Runs with LAK in VASP were made to find the pressure at which AlRu (CsCl type) had a maximum zone-centre phonon frequency without LO shift of 323 cm⁻¹, within 2 cm⁻¹. The workflow allowed runs at 0, 3, 6 and 12 GPa and at no other settings.

At 0 GPa, the first run gave 315 cm⁻¹.
The first run sat at one end of the range of settings and fell short of the target. With settings left on one side only, 6 GPa was chosen next. It gave 332 cm⁻¹.
A linear estimate from the last two runs put the target at about 2.8 GPa, so the next run was made at the nearest available setting, 3 GPa. It gave 324 cm⁻¹.
With the result within the tolerance around the target of 323 cm⁻¹, the search was complete after three runs.